Choosing the pressure that gives AlGaB2N4 (R3m) a wanted minimum direct gap

For AlGaB2N4 (R3m), where does the minimum direct gap hit 4.227 eV, to within 0.008 eV, as we vary the pressure? We find out with r2SCAN in VASP. Keep in mind, though, that runs are possible at 0, 3, 6 and 9 GPa and nowhere in between.

We start at 0 GPa, which gives 4.070 eV.
An extreme setting was tried first, and its value is too low. The search therefore moves to the remaining side, starting with 3 GPa, which yields 4.125 eV.
Following a straight line through the last two results lands us near 8.6 GPa. Running at the closest setting, 9 GPa, we get 4.222 eV.
That is close enough, and with three runs made the search is finished.